Searching films that contain aluminium for a target band gap

Here I try to find, out of 9 films that contain aluminium, one whose band gap is 1.335 eV within 0.070 eV. Each candidate is calculated separately with PBEsol in Quantum ESPRESSO. Earlier calculations provide the mean nearest-neighbour distance for each candidate, as follows.

```
candidate	crystal structure	film	mean nearest-neighbour distance (Å)
AlGa2N3(010)	Imm2	14.2 Å	1.89
TiAl2Cu(100)	Pmn2_1	6.2 Å	2.56
AlP(0001)	R-3m	6.6 Å	2.25
Al3In2As4P(010)	Imm2	4.1 Å	2.42
ScAlInN3(010)	Imm2	4.5 Å	2.11
AlBN2(11-20)	P3m1	4.3 Å	1.57
Al2Ga2GeO8(001)	C2/m	22.9 Å	1.83
Al3Rh(11-20)	P-6m2	5.8 Å	2.51
Al3Cu(010)	C2/m	5.6 Å	2.58
```

For films that contain aluminium, a larger mean nearest-neighbour distance has mostly gone with a smaller band gap in earlier results, and this guided my choice. The first candidate is Al3Cu(010), with a band gap of 0.000 eV. The result is too low. I move to a smaller mean nearest-neighbour distance and try ScAlInN3(010) (2.11 Å), which gives 1.349 eV. It matches the target of 1.335 eV, so the search ends with this crystal.